The density of crystals of space group P2_1/m that contain oxygen and a search for a chosen value

I tried to identify which of 8 crystals of space group P2_1/m that contain oxygen has a density matching 3.5 g/cm³ within 0.1 g/cm³. For this I ran PBEsol calculations in the unnamed code, one candidate at a time. Before calculating anything, I listed the known mean atomic mass of every candidate.

| candidate | mean atomic mass (u) |
|---|---|
| Sn3O4 | 60.02 |
| GdHO2 | 47.56 |
| NaOH | 13.33 |
| RbOH | 34.16 |
| Ti2O3 | 28.75 |
| V2O5 | 25.98 |
| ZrO3 | 34.81 |
| HfO3 | 56.62 |

Earlier results for crystals of space group P2_1/m that contain oxygen show that those with a higher mean atomic mass mostly have a higher density. I used this to guide my choice.

The first candidate I calculated was GdHO2, and its density came out as 7.0 g/cm³.

This was too high, so I chose a crystal with a lower mean atomic mass next: NaOH, whose mean atomic mass is 13.33 u. It gave 2.1 g/cm³.

The straight line through the two most recent results meets the target at a mean atomic mass of about 23.11 u. The nearest candidate still left was V2O5 (25.98 u), which gave 3.5 g/cm³.

So this is the crystal I was searching for, and I stopped at this point.